Goal: a volume per atom of 17.3 Å³ (tolerance 0.6 Å³) among 11 crystals of two elements. Method: r2SCAN in the unnamed code, one candidate per run.

The candidates and their known mean atomic mass are as follows.

```
candidate            mean atomic mass (u)
SiC5 (P3m1)                          14.7
Al3Cu2 (C2/m)                        41.6
Pb2S (antifluorite)                 148.8
AlAs (NiAs type)                     51.0
Al3Au (P4/mmm)                       69.5
CaO (rock salt)                      28.0
InSe (rock salt)                     96.9
W3Si (Im-3m)                        144.9
B6As (R-3m)                          20.0
Ti6O (P-31m)                         43.3
AgRh (WC type)                      105.4
```

Earlier results for crystals of two elements link the two properties: a higher mean atomic mass mostly means a larger volume per atom. I pick the candidate accordingly. I began with AgRh, whose volume per atom I calculated as 15.4 Å³. To bring the value up, I picked W3Si, with a higher mean atomic mass (144.9 u), and got 17.4 Å³. This crystal is the one I was looking for.